Among 14 crystals that contain sodium, we look for a density of 3.52 g/cm³, within 0.20 g/cm³. The density of each candidate is calculated in turn, with PBE in VASP 6.6.1.

We do know one thing in advance: the mean atomic mass of each candidate, listed below.

| candidate | structure | mean atomic mass (u) |
|---|---|---|
| Na2Al | R-3m | 24.3 |
| Na4WGe3 | Pm-3m | 61.7 |
| NaBI4 | I-42m | 90.2 |
| NaSe7 | Fm-3m | 72.0 |
| Na2P3 | P-3m1 | 27.8 |
| Na2Hg | P6/mmm | 82.2 |
| Na3Cl2 | Cmmm | 28.0 |
| NaV | rock salt | 37.0 |
| Na2H | F222 | 15.7 |
| NaSnS3 | R-3c | 47.6 |
| NaCuH3 | P2_1 | 17.9 |
| NaY4Tl3 | Im-3m | 124.0 |
| Na4TmSb | P4/mmm | 63.8 |
| NaTe2 | C222_1 | 92.7 |

For crystals that contain sodium, earlier results give a useful rule: the mean atomic mass and the density mostly rise together, so a higher mean atomic mass points to a higher density. We let this guide the search.

We start with Na2Hg. Its density is 5.04 g/cm³.

Since we are above the target, we move to a lower mean atomic mass. The candidate is NaSnS3 (47.6 u), and it gives 3.41 g/cm³.

So this crystal fits the target within the tolerance, and we stop here.